## Screening films that contain zinc for a target ionisation energy

From a set of 14 films that contain zinc, a crystal with an ionisation energy of 5.414 eV is sought, with a tolerance of 0.060 eV. The ionisation energy is computed for one candidate at a time using PBEsol in Quantum ESPRESSO 7.5.

The table below lists the previously calculated mean nearest-neighbour distance for each of the candidates.

```json
[
  {"candidate": "ZnBe3Se2S2(11-20)", "crystal structure": "R3m", "film": "3.6 Å", "mean nearest-neighbour distance (Å)": 2.08},
  {"candidate": "InGaZnO4(11-20)", "crystal structure": "R3m", "film": "6.6 Å", "mean nearest-neighbour distance (Å)": 1.94},
  {"candidate": "ZnO(10-10)", "crystal structure": "wurtzite", "film": "11.2 Å", "mean nearest-neighbour distance (Å)": 1.92},
  {"candidate": "Zn3SO2(110)", "crystal structure": "Cmc2_1", "film": "10.2 Å", "mean nearest-neighbour distance (Å)": 2.00},
  {"candidate": "Zn5Te4Se(100)", "crystal structure": "I-4", "film": "4.7 Å", "mean nearest-neighbour distance (Å)": 2.49},
  {"candidate": "ZnCdHgSe3(11-20)", "crystal structure": "P3m1", "film": "6.3 Å", "mean nearest-neighbour distance (Å)": 2.50},
  {"candidate": "TiZnO3(0001)", "crystal structure": "R-3", "film": "13.8 Å", "mean nearest-neighbour distance (Å)": 1.89},
  {"candidate": "Zn2CdO3(110)", "crystal structure": "I4/mmm", "film": "4.5 Å", "mean nearest-neighbour distance (Å)": 2.11},
  {"candidate": "Zn3Cd2SeS4(11-20)", "crystal structure": "R3m", "film": "5.9 Å", "mean nearest-neighbour distance (Å)": 2.34},
  {"candidate": "ZnCdSe2(11-20)", "crystal structure": "P3m1", "film": "8.3 Å", "mean nearest-neighbour distance (Å)": 2.45},
  {"candidate": "Zn4CdTe5(11-20)", "crystal structure": "R3m", "film": "4.3 Å", "mean nearest-neighbour distance (Å)": 2.58},
  {"candidate": "ZnGeO3(11-20)", "crystal structure": "R3c", "film": "7.5 Å", "mean nearest-neighbour distance (Å)": 1.84},
  {"candidate": "ZnCd3Se4(010)", "crystal structure": "Cm", "film": "4.2 Å", "mean nearest-neighbour distance (Å)": 2.47},
  {"candidate": "ZnSnO3(0001)", "crystal structure": "R-3", "film": "4.7 Å", "mean nearest-neighbour distance (Å)": 1.93}
]
```

In earlier results for films that contain zinc, those with a larger mean nearest-neighbour distance have mostly shown a lower ionisation energy. The search makes use of this relation when selecting candidates. The search begins with TiZnO3(0001). Its ionisation energy is calculated to be 6.442 eV. Being above the target, this result points to a crystal with a larger mean nearest-neighbour distance. ZnCdSe2(11-20), whose mean nearest-neighbour distance is 2.45 Å, gives 5.831 eV. The target has been exceeded, which calls for a larger mean nearest-neighbour distance. The next candidate is Zn4CdTe5(11-20), with 2.58 Å, and the result is 5.381 eV. This crystal meets the criterion, and no further candidates need to be examined.